Using PET-OMat-S in UPET, we look for the strain along [001] under uniaxial stress that brings the mean nearest-neighbour distance of CrMoBi4 (P2) to 2.8252 Å, within 0.0008 Å. Keep in mind that the settings are fixed in advance. Only 0, +1, +2 and +3 % can be used.

At 0 %, the first run gives a value of 2.8197 Å. At this point the value is too low. It is known that stretching a crystal usually moves its atoms apart, so the search moves to +1 %. The result there is 2.8247 Å. That is close enough to 2.8252 Å, and no further runs are needed.